## Using the share of Al replaced by In to bring the transverse speed of sound of AlFeCo2 (Heusler) to a chosen value

The question was at which share of Al replaced by In the transverse speed of sound of AlFeCo2 (Heusler) would reach 2.70 km/s, within 0.05 km/s, and we answered it with MACE-MPA-0 calculations in MACE. Only the settings 0, 33.3, 66.7 and 100 % are admissible for the calculations.

We opened with a run at 0 %. It returned 3.74 km/s. That first run, at the outermost setting, gave a value that was too high. Nothing lay past it, so we went the other way to 33.3 %, and the result was 3.37 km/s.

A straight line through the last two runs reached the target at about 94 %. The nearest setting available was 100 %, and it gave 2.73 km/s. This was close enough to 2.70 km/s, so no further runs were needed.